Screening of crystals that contain indium for a given transverse speed of sound

Objective: a transverse speed of sound of 1.919 km/s ± 0.070 km/s among 13 crystals that contain indium. Method: PBEsol+D3 in SIESTA, one candidate per run.

The known mean atomic mass of each candidate is listed below.

```
candidate,mean atomic mass (u)
AlGaIn2O6 (P-6m2),42
InAs (zinc blende),95
InSb (zinc blende),118
ZnIn2SnO6 (R3),51
In2HgS4 (I-4),80
In3AsP2 (Imm2),80
InAlN2 (P-4m2),42
InP (zinc blende),73
LiInO2 (R-3m),38
AlInBiP (P3m1),95
MgGaInSe4 (R3m),75
LiInS2 (R-3m),46
In3AsP2 (C222_1),80
```

In earlier results for crystals that contain indium, mean atomic masses and transverse speeds of sound mostly moved in opposite directions: a higher mean atomic mass, a lower transverse speed of sound. This trend guides the selection here. ZnIn2SnO6 is calculated first and gives 2.958 km/s. The value exceeds the target. Next is InAs, which has a higher mean atomic mass (95 u). Result: 2.134 km/s. Since the result is above target, InSb is chosen for its higher mean atomic mass of 118 u. It gives 1.899 km/s. This is the crystal that was looked for, and the search ends.